This entry looks for the share of In replaced by Al at which GaIn3AsP3 (Cm) has a band gap of 0.842 eV, within 0.050 eV. The runs use r2SCAN in VASP 6.6.1. The settings that can be computed are 0, 33.3, 50, 83.3 and 100 %.

The first calculation is done at 50 %. It gives 1.485 eV. The value lies above the target. A second point is needed. At 100 %, the result is 1.875 eV. Moving that way made things worse. The other side is tried next, at 33.3 %. The result is 1.320 eV. The last step went the right way but not far enough. The next run is at 0 %, further on. It gives 0.867 eV. That is within the allowed distance from 0.842 eV. The search is complete.